Adjusting biaxial strain in the (0001) plane to reach a chosen volume per atom in K5AuAsP (P6_3mc)

Which biaxial strain in the (0001) plane brings the volume per atom of K5AuAsP (P6_3mc) to 31.9 Å³, within 0.1 Å³? Calculations with LDA, done in GPAW, settle this. The available settings are -1.2, 0, +1.2 and +2.4 %. No other setting can be run.

At -1.2 %, the first run gives 30.0 Å³. The value is too low. We know that stretching a crystal usually gives it more volume. So we move to 0 %. The result is 30.6 Å³.

The last two runs define a straight line. It meets the target near +2.6 %. The closest setting is +2.4 %, which gives 31.9 Å³. This lies within the tolerance. The search is complete after three runs.